We screen 9 crystals that contain lanthanum for a minimum direct gap of 4.199 eV, within 0.050 eV, calculating one candidate after another with PBEsol+U in SIESTA. The calculations use structures relaxed with PBEsol.

Each candidate's mean atomic mass is already available, as listed below.

| candidate | structure | mean atomic mass (u) |
|---|---|---|
| NaLiLa2Hf4O12 | P1 | 60.7 |
| La2WO6 | I-42m | 62.0 |
| KLaTi2O6 | Pmm2 | 37.0 |
| LaYAl2O6 | I-42m | 37.8 |
| La2MoO6 | I-42m | 52.2 |
| La2CrO6 | I-42m | 47.3 |
| NaLiLa2Ti4O12 | P1 | 34.6 |
| NaLiLa2Sn4O12 | Pm | 48.7 |
| LaNbO4 | Pmc2_1 | 49.3 |

For crystals that contain lanthanum, earlier results show mean atomic masses and minimum direct gaps rising together in most cases, and the choice of candidates follows this.

The minimum direct gap of La2MoO6, the first candidate, comes out as 3.658 eV. This is too low, so a crystal with a higher mean atomic mass is next: NaLiLa2Hf4O12, at 60.7 u. It gives 3.792 eV. Too low, so we move to a higher mean atomic mass: La2WO6, with 62.0 u, gives 4.193 eV. This is within tolerance of the target, 4.199 eV, so this crystal is the one sought. The search took three runs.